The question for SiGe (Pmma) is at which biaxial strain in the (100) plane its in-plane stress reaches -3.5 GPa, within 0.5 GPa. We are answering it with PW91 calculations in VASP. Only -2.4, -1.2, +1.2 and +2.4 % are open to us as settings for the runs.

Starting from -2.4 %, we get -4.5 GPa. Our current value is too low, and more stretching needs more tensile stress. That tells us which side to search, so the next setting was +1.2 %, giving 2.0 GPa.

With the target somewhere between the runs at -2.4 % and +1.2 %, we picked -1.2 %, which lies between them. It comes out at -2.2 GPa. No setting meets the tolerance. The neighbours -2.4 % and -1.2 % bracket the target of -3.5 GPa, with -2.4 % nearer at -4.5 GPa. Drawing a straight line between their results, we would expect -3.5 GPa at about -1.9 %.